Finding the strain along [001] under uniaxial stress that gives HfMoP2 (Imm2) a wanted Fermi velocity

Using SCAN in VASP, the Fermi velocity of HfMoP2 (Imm2) is calculated at several values of the strain along [001] under uniaxial stress until it comes to 3.17 ×10⁵ m/s, within 0.01 ×10⁵ m/s. Structural relaxation was done first, with PBE, and the calculations here were run on the resulting structures. The available settings are -2.4, -1.6, -0.8 and 0 %. Runs at other values are not possible.

A first calculation at 0 % gives 3.12 ×10⁵ m/s. Next run: −1.6 %, which gives 3.28 ×10⁵ m/s. It was chosen because the first run used a setting at one end of the range and gave too low a value, so all remaining candidates lie on one side. From the last two results, a straight line meets the target at roughly −0.50 %. The run at −0.8 %, the closest available, gives 3.17 ×10⁵ m/s. With this, the target 3.17 ×10⁵ m/s is met within the tolerance. The search is complete.